So, for BN (R3m), we're looking for the number of layers where the minimum direct gap comes out at 4.0 eV, within 0.1 eV. Each run is an LDA calculation in Quantum ESPRESSO. Here the choice is fixed in advance: a run is possible at 1, 2, 3 and 5 layers and at no other setting.

We start at 1 layer and get 4.6 eV. Look at where we started: an end of the range, and the value was already too high. Only one direction is left, so we go to 2 layers, which gives 4.4 eV. Since the step was in the right direction but too small, 5 layers is next, and it gives 4.0 eV. Close enough to 4.0 eV, and the search ends after three runs.